At which biaxial strain in the (10-10) plane does the density of Cs2LiScCl6 (R-3m) reach 3.14 g/cm³, within 0.01 g/cm³? This is determined by calculations with PBEsol in Quantum ESPRESSO. Runs are possible only at the following settings: 0, +1.2, +2.4 and +3.6 %.

The search begins at 0 %, which gives 3.30 g/cm³.

Because stretching a crystal usually lowers its density, and the value obtained so far is too high, the search was moved to +1.2 %. This run gave 3.25 g/cm³.

The linear estimate is about +3.8 %. Nearest setting: +3.6 %. Result: 3.14 g/cm³.

The result lies within the tolerance of the target, so the search was ended after three runs.